Target: mean nearest-neighbour distance of Ba2HfTiO6 (P4/mmm) equal to 2.1470 Å ± 0.0020 Å, varying the strain along [100] under uniaxial stress. Method: PBEsol, run in the unnamed plane-wave code. Runs can be performed at -3.6, -2.4, -1.2 and 0 %, and at no other setting.

A first calculation at 0 % returns 2.1706 Å. The setting -1.2 % is chosen next, since the value so far is too high and stretching a crystal usually moves its atoms apart. The calculation at -1.2 % gives 2.1608 Å. Assuming a straight line through the last two results, the target lies near -2.9 %. The run is made at the closest available setting, -2.4 %, and gives 2.1512 Å. The previous step did not go far enough, so the setting is moved on in the same direction, to -3.6 %. This gives 2.1419 Å. None of the available settings gives a result within the tolerance of the target value. The results for -3.6 % and -2.4 %, which are neighbours, enclose 2.1470 Å. The closer one belongs to -2.4 % and amounts to 2.1512 Å. Linear interpolation places the target at about -2.9 %.